### Screening films with (001) faces that contain silicon for a target value of the work function

Using PBEsol in Quantum ESPRESSO, the work function is calculated for one candidate after another, in order to find which of 10 films with (001) faces that contain silicon reaches 4.500 eV within 0.020 eV.

The values of mean nearest-neighbour distance from earlier calculations are collected in the following table.

| candidate | crystal structure | film | mean nearest-neighbour distance (Å) |
|---|---|---|---|
| PdSi(001) | Pnma | 15.2 Å | 2.42 |
| WMo2Si6(001) | C222 | 6.6 Å | 2.52 |
| NbSi2(001) | I4/mmm | 8.2 Å | 2.53 |
| Ir3SiGe2(001) | – | 9 Å, Si at the surface | 2.41 |
| HfTiSi4(001) | P2/c | 9.0 Å | 2.51 |
| TiSi(001) | Pnma | 7.4 Å | 2.44 |
| MnSi(001) | P2_13 | 4.5 Å | 2.34 |
| NiSi(001) | P2_13 | 4.5 Å | 2.27 |
| NbIrSi(001) | Pnma | 10.9 Å | 2.47 |
| RuSi(001) | P2_13 | 4.7 Å | 2.38 |

The choice is guided by earlier results for films with (001) faces that contain silicon: where the mean nearest-neighbour distance is larger, the work function mostly takes a smaller value.

For TiSi(001), the first candidate, the calculation gives 4.123 eV.

To raise the result, the search moves to a smaller mean nearest-neighbour distance: MnSi(001), with 2.34 Å, gives 4.487 eV.

The result matches the target of 4.500 eV within the tolerance, so this crystal is the one looked for, found after two runs.